# NbPb2BiO6 (Amm2): search over strain along [001] under uniaxial stress for a target transverse strain

Goal: a transverse strain of 0.35 % for NbPb2BiO6 (Amm2), within 0.03 %, by tuning the strain along [001] under uniaxial stress. Calculations: CHGNet 0.3.0 in the chgnet package. The settings open to me are -2, -1, +1 and +2 %, and nothing else.

First setting tried: +1 %. Result: -0.12 %. The current value is too low, and a crystal that is stretched in one direction usually shrinks across it. That points me to -1 %, which came out at 0.17 %. By a straight line through the last two results, the target lies at about -2.2 %. I ran the nearest setting, -2 %, and got 0.37 %. That matches 0.35 % within tolerance. Done.